At what pressure does the electron mean free path at 300 K of Cu (fcc) reach 40.11 nm, to within 0.20 nm? We answer this with calculations using r2SCAN in the unnamed plane-wave code. We are restricted to the settings 0, 1.5, 3 and 4.5 GPa, since runs are possible at these and at no others.

A first calculation at 0 GPa yields 39.81 nm. With the first run made at a limit of the range and its value too low, settings on only one side are left for consideration. 1.5 GPa is selected next. The result is 40.66 nm. The search therefore ends without a setting that satisfies the tolerance. Settings 0 GPa and 1.5 GPa are neighbours and their results bracket 40.11 nm, yet both miss it by too much. The best we can offer is 0 GPa, with 39.81 nm, and a linear estimate puts the target at about 0.5 GPa.